Looking for the share of Ge replaced by C that puts the lattice parameter a of SiGe (zinc blende) at 4.361 Å to within 0.060 Å, using LDA calculations in CP2K. The available settings are limited to 0, 25, 75 and 100 %, and the answer must be sought among these.

At 75 % the first run comes out at 4.612 Å.

That is too high, and one run doesn't show which way to go, so we tried 100 % next. It gives 4.319 Å.

This falls within the tolerance of the target, and the search ends after two runs.